**Search among crystals of two elements for a target minimum direct gap**

Target: minimum direct gap of 0.89 eV, tolerance 0.20 eV. Candidates: 11 crystals of two elements. Method: mTASK. Program: VASP 6.6.1. Calculations are made one candidate at a time. The crystal structures were relaxed beforehand with HSE06. The mean atomic mass of each candidate is already known and is listed below.

```
candidate,structure,mean atomic mass (u)
GeTe,R3m,100.11
MgF2,rutile,20.77
SiSn,P-3m1,73.40
NaO,P4_2/mnm,19.49
GaN,zinc blende,41.87
HfO2,P4_2/nmc,70.16
Mg2C3,Pnnm,16.93
CdS,zinc blende,72.23
GeS2,I-42d,45.58
BeTe,zinc blende,68.31
SiGe,P6_3mc,50.36
```

Among crystals of two elements, a higher mean atomic mass has mostly gone with a smaller minimum direct gap in earlier results. The next candidate is chosen on this basis. The first candidate is SiGe. Its minimum direct gap is 1.69 eV. Above target. Selecting a higher mean atomic mass: BeTe, mean atomic mass 68.31 u, result 5.03 eV. The result for BeTe moved away from the target, contrary to the rule of thumb. Mean atomic mass therefore does not determine the outcome alone. The search continues. To lower the result, GeTe is chosen, whose mean atomic mass is higher (100.11 u). Its value is 0.98 eV. This crystal is the one sought, and the search ends.